Search among crystals that contain strontium for a given band gap

The task is to find, among 11 crystals that contain strontium, one whose band gap is 3.40 eV within 0.10 eV. Calculations use PBE in Quantum ESPRESSO, one crystal at a time.

Earlier calculations give the following formation energy for the candidates.

```json
[
  {"candidate": "SrPbO3", "structure": "I4/mcm", "formation energy (eV/atom)": -1.6820},
  {"candidate": "SrRuO3", "structure": "Cmcm", "formation energy (eV/atom)": -1.7517},
  {"candidate": "BaSrSb4O12", "structure": "P2/m", "formation energy (eV/atom)": -1.8060},
  {"candidate": "SrRu2PbO6", "structure": "P4/mmm", "formation energy (eV/atom)": -1.3169},
  {"candidate": "Sr3VMoO7", "structure": "I4mm", "formation energy (eV/atom)": -2.6164},
  {"candidate": "Sr3Zr2HfO9", "structure": "P4/mmm", "formation energy (eV/atom)": -3.2850},
  {"candidate": "BaSrZr2O6", "structure": "Pmma", "formation energy (eV/atom)": -3.2717},
  {"candidate": "Sr2BiAsO6", "structure": "I4/m", "formation energy (eV/atom)": -1.8860},
  {"candidate": "Sr2HfSnO6", "structure": "P4/m", "formation energy (eV/atom)": -2.7854},
  {"candidate": "Sr2PbO3", "structure": "Immm", "formation energy (eV/atom)": -1.9526},
  {"candidate": "SrAg4TeC", "structure": "R3m", "formation energy (eV/atom)": 0.2697}
]
```

Earlier results show a pattern for crystals that contain strontium. Those with a higher formation energy mostly have a smaller band gap, which guides the next pick.

1. First: SrRuO3, with a band gap of 0.00 eV.
2. That is too low, so a crystal with a lower formation energy is next: Sr3Zr2HfO9, at -3.2850 eV/atom. It gives 3.41 eV.

With this result the search is complete: this crystal meets 3.40 eV.